Goal: the shear strain between [0001] and [11-20] where Co4Si3Ge (R3)'s mean nearest-neighbour distance comes to 2.323 Å, within 0.001 Å. Calculations are done with PET-OMat-S in UPET 0.3.1. The choice of setting is limited to 0, +1.2, +2.4 and +3.6 %.

First run: +3.6 %. Result: 2.312 Å.

The first run sat at an end of the range. Its value was too low. So only the settings on one side are left. We try +1.2 % next and get 2.323 Å. The value lies within the tolerance, so we stop.